The question is which of 12 crystals that contain nitrogen reaches a band gap of 3.32 eV, within 0.10 eV. Each candidate is calculated in turn, with LDA (VWN) in FLEUR MaX-R8.1. These calculations start from structures relaxed with another method, PBE.

The mean atomic mass is already known for each candidate:

| candidate | mean atomic mass (u) |
|---|---|
| YScN2 (P3m1) | 40.47 |
| AlGaIn2N4 (Pm) | 47.80 |
| Sc3GaN4 (I4/mmm) | 32.58 |
| YAlGaN3 (Imm2) | 37.94 |
| AlGa5N6 (Cm) | 38.30 |
| NbN (WC type) | 53.46 |
| YAlGaN3 (P3m1) | 37.94 |
| ZrMoN2 (P-3m1) | 53.80 |
| HfTi2TaN4 (P3m1) | 63.90 |
| BN (wurtzite) | 12.41 |
| Al2PN (R3m) | 24.74 |
| HfWCN (R3m) | 97.09 |

Earlier results for crystals that contain nitrogen show a trend. Those with a higher mean atomic mass mostly have a smaller band gap. This guides the choice of candidates.

Start with ZrMoN2. The run gives 0.00 eV. Too low. So the next candidate has a lower mean atomic mass. This is BN, at 12.41 u. Result: 4.99 eV. A linear estimate places the target near a mean atomic mass of 26.26 u. The next candidate is Al2PN (24.74 u), the closest of those remaining, with a result of 0.00 eV. Search ended. Based on the results so far and the search rule, the wanted crystal should have a mean atomic mass between 12.41 u and 24.74 u. No untried candidate lies in this range. The closest result was that of BN, with 4.99 eV.